## Searching crystals of space group Amm2 for a given effective electron mass

We are looking among 15 crystals of space group Amm2 for one with an effective electron mass of 0.22 mₑ, give or take 0.03 mₑ. Each candidate is calculated separately with SCAN in VASP. The atoms sit where a prior r2SCAN relaxation put them. The table shows the band gap of every candidate, taken from earlier calculations.

| candidate | band gap (eV) |
|---|---|
| KYHf2O6 | 4.496 |
| Zr3GeO8 | 3.248 |
| YSc2In2N5 | 0.999 |
| SrTi2SnO6 | 2.094 |
| SnP2H5CI3 | 1.244 |
| SnAs2H5CI3 | 0.893 |
| SrTi2PbO6 | 2.731 |
| ZrSiGe2O6 | 2.949 |
| Ba3HfTi2O9 | 2.991 |
| Hf3SnO8 | 3.573 |
| ZrHfGe2O8 | 1.503 |
| SnH5CI3N2 | 0.944 |
| ZrHfSi2O8 | 3.498 |
| ZrHf3O8 | 4.944 |
| Ca8Bi3AsO2 | 1.192 |

The choice follows a trend seen for crystals of space group Amm2. Earlier results show that a larger band gap mostly comes with a larger effective electron mass. The first calculation, for Hf3SnO8, gives an effective electron mass of 0.54 mₑ. Above the target, so a smaller band gap is next: ZrHfGe2O8 with 1.503 eV. Result: 0.29 mₑ. Fit a straight line to the last two results and the target falls at a band gap of roughly 0.923 eV. We take SnH5CI3N2, with 0.944 eV, and get 0.23 mₑ. That matches the target 0.22 mₑ within the tolerance, so this is the crystal we wanted.